We want to find, among 9 crystals of the WC type, a crystal with a maximum zone-centre phonon frequency without LO shift of 372.4 cm⁻¹, allowing 10.0 cm⁻¹ either way. The maximum zone-centre phonon frequency without LO shift is calculated one candidate after another with PBEsol in GPAW 26.7.0. The bulk modulus of every candidate is already known from earlier calculations, and the values are collected in the following table.

| candidate | bulk modulus (GPa) |
|---|---|
| TaN | 363.88 |
| NbP | 200.44 |
| TaAs | 187.78 |
| TaP | 217.96 |
| MoN | 377.67 |
| WC | 411.26 |
| MoP | 236.47 |
| WGe | 215.19 |
| CoCu | 205.42 |

The search is guided by a trend seen in earlier results for crystals of the WC type. In these, the ones with a higher bulk modulus mostly have a higher maximum zone-centre phonon frequency without LO shift as well.

First we calculate TaN and obtain a maximum zone-centre phonon frequency without LO shift of 558.3 cm⁻¹. Since the result is too high, we choose MoP, whose bulk modulus of 236.47 GPa is lower. The calculation gives 412.4 cm⁻¹. From a linear estimate through the last two results, the target should lie at a bulk modulus near 201.54 GPa. Of the candidates still open, NbP at 200.44 GPa is nearest. It gives 370.7 cm⁻¹. With this result the search ends, since the crystal matches the target of 372.4 cm⁻¹.